**Searching crystals that contain oxygen for a chosen maximum zone-centre phonon frequency without LO shift**

Using UPET with PET-OMat-S, the maximum zone-centre phonon frequency without LO shift is calculated for one candidate at a time, to find which of 10 crystals that contain oxygen has a value of 839.0 cm⁻¹, within 10.0 cm⁻¹.

The mean nearest-neighbour distance of each candidate is already known from earlier calculations and is listed in the table below.

| candidate | structure | mean nearest-neighbour distance (Å) |
|---|---|---|
| BaHfTi2O6 | R3 | 2.096 |
| Mg3ZnO4 | Pm-3m | 2.139 |
| La2V2O9 | C2/m | 1.935 |
| Si3SnO8 | Cmmm | 1.820 |
| CaCrB2O6 | R-3 | 1.543 |
| MnZn5O6 | P3m1 | 2.012 |
| LaMnBiO | P4/nmm | 2.685 |
| LiFePd2O4 | C2/m | 1.936 |
| MgCdW2O8 | P2 | 1.934 |
| IrRuW2O8 | Cmm2 | 1.989 |

Among crystals that contain oxygen, the maximum zone-centre phonon frequency without LO shift has mostly been found to decrease as the mean nearest-neighbour distance becomes larger in earlier results, so this helped decide which candidate to try next. IrRuW2O8 is calculated first, with a result of 805.8 cm⁻¹. The value is too low. The next choice is therefore LiFePd2O4, which has a smaller mean nearest-neighbour distance of 1.936 Å, and its result is 605.0 cm⁻¹. The result for LiFePd2O4 does not follow the rule of thumb and lies further from the target. This means that other things besides the mean nearest-neighbour distance play a part, and the search goes on. Since the result is below the target, a crystal with a smaller mean nearest-neighbour distance is chosen next. This is Si3SnO8, whose mean nearest-neighbour distance is 1.820 Å, and it gives 865.6 cm⁻¹. The last two results give a straight line. The target lies at a mean nearest-neighbour distance of about 1.832 Å. Of the candidates left, MgCdW2O8 is closest (1.934 Å). It gives 845.5 cm⁻¹. This matches the target of 839.0 cm⁻¹ within the tolerance, so the search among the crystals ends here.